# Tuning the in-plane stress of Si3SnC4 (P-43m) by biaxial strain in the (111) plane

For Si3SnC4 (P-43m), the biaxial strain in the (111) plane is sought that gives an in-plane stress of −2.530 GPa, with a tolerance of 0.500 GPa. All runs use PBEsol in CP2K. No setting other than -1, -0.5, +0.5 and +1 % can be used in the runs.

An initial run at −1 % returns −5.116 GPa.

At this stage the result is too low, and more stretching needs more tensile stress. Setting −0.5 % is therefore run next. It gives −2.510 GPa. This is within the tolerance, and the search ends.